The question is at which biaxial strain in the (001) plane the density of InCdAgSb2 (Cmc2_1) reaches 7.172 g/cm³, to within 0.010 g/cm³. We answer it by calculation with PBE in VASP. We should keep in mind that runs can only be made at the following settings: -1, 0, +1 and +2 %.

A first run at −1 % yields 7.368 g/cm³. The value so far is too high. Since stretching a crystal usually lowers its density, the next setting should lie on the side this indicates, and so we take +1 %, which gives 7.228 g/cm³. From a linear estimate based on the last two runs, the target should lie near +1.8 %. The run at +2 %, as close as the settings allow, gives 7.178 g/cm³. This is within the tolerance, and the search is complete after three runs.